# Dependence of the band gap of Sr2In2O5 (Ima2) on strain along [001] under uniaxial stress

The strain along [001] under uniaxial stress required for the band gap of Sr2In2O5 (Ima2) to reach 0.953 eV, within a tolerance of 0.007 eV, is located by a series of WC runs in SIESTA 5.4.2. The crystal structures had been relaxed beforehand with PBE. The search was confined to the discrete settings -3, -2, -1 and 0 %.

The first run, at 0 %, gives 0.992 eV. The value from the first run at an extreme setting was found to be too high, which left settings on one side only. −2 % was taken next and gave 0.910 eV. Linear estimation based on the last two runs gives a setting of about −1.0 %. The run at −1 %, the closest available, results in 0.955 eV. The result falls within the tolerance, and the search was terminated at this point.